## Search for a specified effective hole mass among crystals that contain sodium

Among 13 crystals that contain sodium, a crystal with an effective hole mass of 1.03 mₑ within 0.03 mₑ is sought. The effective hole mass is obtained for one candidate after another from r2SCAN calculations in GPAW.

Values of the minimum direct gap from earlier calculations are available for all candidates and are tabulated below.

```json
[
  {"candidate": "NaAgBrCl (R3m)", "minimum direct gap (eV)": 3.0},
  {"candidate": "NaLaZrHfO6 (I-4)", "minimum direct gap (eV)": 4.4},
  {"candidate": "NaBr (rock salt)", "minimum direct gap (eV)": 5.0},
  {"candidate": "NaTi2BiO6 (P4mm)", "minimum direct gap (eV)": 3.0},
  {"candidate": "Na3AsSe3 (R3c)", "minimum direct gap (eV)": 2.2},
  {"candidate": "NaLaHf2O6 (Amm2)", "minimum direct gap (eV)": 4.5},
  {"candidate": "NaTlS2 (R-3m)", "minimum direct gap (eV)": 1.3},
  {"candidate": "RbNaH2 (P4/mmm)", "minimum direct gap (eV)": 2.5},
  {"candidate": "CsNa2As (Heusler)", "minimum direct gap (eV)": 1.2},
  {"candidate": "NaS (P6_3/mmc)", "minimum direct gap (eV)": 1.6},
  {"candidate": "NaGaTe2 (I-42d)", "minimum direct gap (eV)": 2.0},
  {"candidate": "Na2TaNbSe6 (R3)", "minimum direct gap (eV)": 1.0},
  {"candidate": "NaAgBr2 (P3m1)", "minimum direct gap (eV)": 2.3}
]
```

Previous results for crystals that contain sodium suggest that a larger minimum direct gap is mostly accompanied by a larger effective hole mass. The next candidate is chosen on this basis.

Starting with NaTlS2, the calculation yields an effective hole mass of 0.82 mₑ. The result lies below the target, so Na3AsSe3 is taken next because of its larger minimum direct gap of 2.2 eV. It gives 1.27 mₑ. A linear estimate from the last two results places the target near a minimum direct gap of 1.7 eV. The closest remaining candidate is NaS, at 1.6 eV. Its result is 1.04 mₑ. This crystal meets the target of 1.03 mₑ within the tolerance and is the one sought.